### Finding the biaxial strain in its plane that gives Zr2Se3S3 (single layer) the band gap we want

At which biaxial strain in its plane does Zr2Se3S3 (single layer) reach a band gap of 0.614 eV, within 0.030 eV? We answer that by running LDA calculations in PySCF 2.15.1. Keep in mind that the choices are -2, 0, +1 and +2 %. We can't do a run at any other setting.

We start at 0 % and get 0.261 eV. That's too low, and from one run we can't tell which way to go, so we try +1 %. It gives 0.438 eV.

If you draw a straight line through the last two points, it reaches the target near +2.0 %. So we go to +2 %, the closest available, and get 0.606 eV. That lands inside the tolerance around the target of 0.614 eV, so we stop.

Here are all the runs from above, in the order we did them.

```
strain (%)	band gap (eV)
0	0.261
1	0.438
2	0.606
```